Matching a wanted minimum direct gap across crystals that contain oxygen

The task: find one of 10 crystals that contain oxygen whose minimum direct gap is 6.5 eV, within 0.1 eV. We calculate candidates one by one with LDA in CP2K 2026.2. All structures are first relaxed with PBE. Only then do we compute the values. We already know the mean atomic mass for each candidate:

```
candidate             mean atomic mass (u)
CO2 (P4_12_12)                        14.7
Na4B2O5 (C2/c)                        17.6
YScAl2O6 (P-3m1)                      28.4
Ca2Zn2CdO5 (R3m)                      40.3
InCu7O4 (C2/m)                        52.0
MgI2O6 (P2_1)                         41.6
La2TiPbO6 (R-3)                       62.9
Zn4GaInO7 (P6_3/mmc)                  42.9
Al2CoO4 (spinel)                      25.3
Si2GeSnO8 (C2)                        31.3
```

We draw on earlier results for crystals that contain oxygen. In these, a higher mean atomic mass mostly means a smaller minimum direct gap. That steers the choice.

First we calculate YScAl2O6. We get 4.0 eV. The result lies below the target. The next candidate needs a lower mean atomic mass. We take CO2 (14.7 u) and get 6.6 eV. That matches the target of 6.5 eV, and we stop here after two runs.